### Tuning the density of LaNbPb2O6 (Pmm2) by adjusting the strain along [001] under uniaxial stress

The aim here is to find the strain along [001] under uniaxial stress at which LaNbPb2O6 (Pmm2) has a density of 6.774 g/cm³, give or take 0.008 g/cm³, using calculations with MACE-MPA-0 in MACE. Only certain settings are open to the calculations here, namely -3, -2, -1 and 0 %.

We begin at 0 %, which yields 6.759 g/cm³. Because stretching a crystal usually lowers its density, a value that is too low points towards −1 %. Running that setting yields 6.799 g/cm³. The search ends without a match. The target of 6.774 g/cm³ lies between the results for −1 % and 0 %, which are neighbouring settings, but neither comes within the tolerance. The closer of the two is 0 %, at 6.759 g/cm³, and a straight line between the two results would reach the target at about −0.4 %.